# The shear modulus of crystals of space group Fm-3m and the closest match to a target

Among 11 crystals of space group Fm-3m, which one reaches a shear modulus of 12.0 GPa within 3.0 GPa? PBE calculations in VASP test one candidate at a time.

Earlier calculations give the mean nearest-neighbour distance of each candidate:

```
candidate   mean nearest-neighbour distance (Å)
Cs2LaAgCl6                                2.999
Rb2SiF6                                   2.023
Rb2PtBr6                                  2.794
Ba2MgTeO6                                 2.169
Ba2NbAlO6                                 2.170
Cs2CaZnBr6                                2.942
Ba2YNbO6                                  2.231
Cs2AlAgBr6                                2.854
Rb2NaCrF6                                 2.201
Cs2KScH6                                  2.346
Ba2ZrTiO6                                 2.202
```

Among crystals of space group Fm-3m, a larger mean nearest-neighbour distance has mostly gone with a lower shear modulus in earlier results, and the search uses this as a guide.

Starting with Rb2PtBr6, the result is 5.2 GPa. This is too low, so the next candidate has a smaller mean nearest-neighbour distance: Cs2KScH6, at 2.346 Å. It gives 12.2 GPa. This is the crystal that was looked for, and the search stops here.